Which pressure brings the Debye temperature of BeO (wurtzite) to 1250 K, within 2 K? PBEsol calculations in Quantum ESPRESSO are made at several settings to find out. The available settings are limited to 0, 5, 10 and 20 GPa.

The first run, at 20 GPa, gives 1278 K.

With the extreme setting, the first result was too high. The search therefore continued on the one remaining side with 5 GPa, which gave 1250 K. This is within the tolerance. The search ends after two runs.